The question is at what pressure the density of GeS (rock salt) equals 4.861 g/cm³, give or take 0.040 g/cm³. Each run is a PBEsol calculation in GPAW. The available settings are 0, 5, 10 and 15 GPa, and no others.

At 0 GPa, the result is 4.596 g/cm³. We are too low at the moment. Since pressure raises the density, 5 GPa is the sensible next step. It comes out at 4.882 g/cm³.

This meets the target, and we stop. If exactly 4.861 g/cm³ is wanted, interpolation between runs points to about 4.63 GPa.